The aim here is to find the biaxial strain in the (001) plane for which C (diamond) has a mean nearest-neighbour distance of 1.5258 Å, within 0.0020 Å, using GFN1-xTB calculations in tblite. Runs are limited to -2.4, -1.2, 0, +1.2 and +2.4 %, and no intermediate settings are available.

A first calculation is made at 0 % and gives 1.5348 Å.

Physically, stretching a crystal usually moves its atoms apart. As the value so far is too high, the next run was made with -1.2 %, which yields 1.5256 Å. This lies within the tolerance, and the search is complete after two runs in total.